The task was to find, by calculation with PET-OMat-S in UPET, the biaxial strain in the (111) plane at which Li2Se (antifluorite) has a lattice thermal conductivity at 300 K of 9.7 W/(m K) within 0.2 W/(m K). I should say that runs are possible at -2, -1, 0, +1 and +2 % and at nothing in between.

I started at 0 %, which gave 8.6 W/(m K).

This is below the target, but a single run doesn't show which way to move. A second run at +2 % gave 6.4 W/(m K).

Drawing a straight line through the last two results puts the target at roughly -1.0 %. The closest setting I could use was -1 %, and it gave 9.7 W/(m K).

This result is close enough to 9.7 W/(m K), so no further runs are needed. The search took three runs in total.